## Crystals of space group P3m1 that contain ruthenium: picking one by its c-axis Drude plasma energy

Which of these 13 crystals of space group P3m1 that contain ruthenium has a c-axis Drude plasma energy of 2.3 eV, within 0.2 eV? We find out by running r2SCAN in the unnamed plane-wave code on one candidate at a time.

From earlier calculations we already have the Fermi velocity of each candidate, and we put them in a table.

```
candidate  mean Fermi velocity (×10⁵ m/s)
NiIrRu2                             4.125
AgRh2Ru                             3.072
CuAgIrRu                            4.915
TiRuCN                              3.281
Ti2AlRu                             2.872
HfRuN                               3.705
CuAgRu                              4.116
CuPtIrRu                            4.244
RhRu                                4.837
AgRhRu2                             4.327
AgPt2Ru                             3.293
AlRu                                3.770
NiRhRu2                             3.579
```

If we look at earlier results for crystals of space group P3m1 that contain ruthenium, a higher Fermi velocity mostly comes with a higher c-axis Drude plasma energy. We choose the next candidate with that in mind.

First up is CuPtIrRu. It comes out at 4.5 eV.

That lands too high. We choose AgPt2Ru, which has a lower Fermi velocity of 3.293 ×10⁵ m/s, and get 3.8 eV.

Since we're above the target, we try Ti2AlRu, with its lower Fermi velocity of 2.872 ×10⁵ m/s. It gives 2.4 eV.

This crystal meets 2.3 eV, and we need to look no further.